Using MACE-MPA-0 in MACE 0.3.16, calculate the Debye temperature of 16 crystals that contain cobalt one by one until one comes to 518.1 K within 10.0 K. The mean atomic mass of each candidate is already known:

```
candidate    structure  mean atomic mass (u)
Mn2CoNiP2       Pmn2_1                  48.2
Zr3CoPd2Ge3       Amm2                  84.8
Fe2CoRh        Heusler                  68.4
CoMo7             Cmmm                  91.3
CoNiMo            I4mm                  71.2
Co4Ni5Mo3       P4/mmm                  68.1
CoRuSi2           P2_1                  54.0
Co10Ag3Pd           Pm                  72.8
TaCo2Ag         P4/mmm                 101.7
Hf2CoPd3Si4       C222                  84.8
CoPtW6          P4/mmm                 169.6
Co2Pt2Si3Ge         Pm                  83.1
InCo2             C2/m                  77.6
Ta5CoMo4        P4/mmm                 134.7
Nb2CoCu         P4/mmm                  77.1
Al5Co3           Im-3m                  39.0
```

Past results for crystals that contain cobalt: where the mean atomic mass is higher, the Debye temperature is mostly lower. Choosing candidates on that basis. For Nb2CoCu, taken first, the calculated Debye temperature is 320.5 K. That is below the target. Moved to a lower mean atomic mass with Al5Co3, at 39.0 u. Result: 522.5 K. This crystal meets the target of 518.1 K. Search ended after two runs.